Among 14 point defects in crystals that contain zirconium, one with a substitution energy of 2.536 eV, within 0.200 eV, is sought. Calculations with SevenNet-l3i5 in SevenNet are run one candidate at a time.

Earlier calculations give the distance to the site's neighbours of each candidate. The table lists these values.

```
candidate	crystal structure	defect	mean distance to neighbours (Å)
Sr2ZrHfO6	I4/m	N-doped, cell of 40 atoms	2.094
Zr3Hf2NbN6	P2/m	O-doped, cell of 24 atoms	2.360
ZrHfN2	P4/mmm	C-doped, +1% biaxial strain in the (001) plane, cell of 32 atoms	2.269
Zr2CN	Pmmm	S-doped, +3% biaxial strain in the (100) plane, cell of 32 atoms	2.494
ZrTa4C5	C2/m	Ti-doped, cell of 30 atoms	2.237
ZrTiN2	R-3m	O-doped, cell of 28 atoms	2.296
Sr3ZrTi2O9	P-3m1	Nb-doped, cell of 45 atoms	2.010
ZrZnNi4	F-43m	Ti-doped, cell of 24 atoms	2.788
Ba3ZrTi2O9	Cmm2	N-doped, cell of 30 atoms	1.980
Zr3N4	Fd-3m	C-doped, cell of 28 atoms	2.231
ZrHfTiN3	Imm2	B-doped, cell of 30 atoms	2.265
ZrC	P6_3/mmc	B-doped, cell of 32 atoms	2.351
ZrO2	P2_1/c	H-doped, cell of 24 atoms	2.157
ZrHfSi2O8	I-4m2	Al-doped, cell of 36 atoms	1.745
```

We choose candidates using a trend in earlier results for point defects in crystals that contain zirconium. In these, the substitution energy is mostly lower when the distance to the site's neighbours is larger. Ti-doped ZrZnNi4 is the first candidate. It gives 0.408 eV. This is too low, so the next candidate has a smaller distance to the site's neighbours: S-doped Zr2CN, with 2.494 Å. It gives 0.859 eV. The result is below the target. The next choice is O-doped ZrTiN2, with a smaller distance to the site's neighbours of 2.296 Å. It gives -1.387 eV. O-doped ZrTiN2 does not follow the rule of thumb. Its result lies further from the target, which shows that the distance to the site's neighbours is not all that counts. The search continues. Since the value is too low, we move to a smaller distance to the site's neighbours. The candidate is Al-doped ZrHfSi2O8 (1.745 Å), which gives 2.405 eV. This crystal is the one we looked for. The search ends here.